### Looking for the right effective electron mass among crystals that contain tellurium

We have 9 crystals that contain tellurium and want the one with an effective electron mass of 0.15 mₑ, allowing 0.02 mₑ. The effective electron mass is calculated with MS2 in GPAW for one candidate at a time. The structures used here come from an earlier relaxation with PBE. For each candidate, the band gap is known from earlier calculations, as shown in the table.

\begin{tabular}{lrr}
\hline
candidate & structure & band gap (eV) \\
\hline
Mg5HgTe4Se2 & P3m1 & 0.97 \\
KLiTe2H2 & Pm & 2.78 \\
Mg3Zn2CdTe6 & P3m1 & 1.35 \\
Y2MgTe4 & P-6m2 & 1.31 \\
Na2Sb2TeS3 & Cm & 1.03 \\
BaSrTeO & P4/mmm & 1.47 \\
AlGaAg2Te4 & I-4 & 0.87 \\
MgZnCdTe3 & P3m1 & 1.25 \\
Na2BiSbTeS3 & Cm & 1.00 \\
\hline
\end{tabular}

Among crystals that contain tellurium, earlier results show the effective electron mass mostly rising with the band gap: a larger band gap usually means a larger effective electron mass. This guides the search. Starting with Na2Sb2TeS3, we get an effective electron mass of 0.24 mₑ. That is too high, so the next candidate should have a smaller band gap: AlGaAg2Te4, with 0.87 eV. It gives 0.09 mₑ. A linear estimate gives a band gap of about 0.93 eV for the target. The nearest remaining candidate is Mg5HgTe4Se2 (0.97 eV), which gives 0.14 mₑ. This is within the tolerance, so this crystal is the one we were looking for.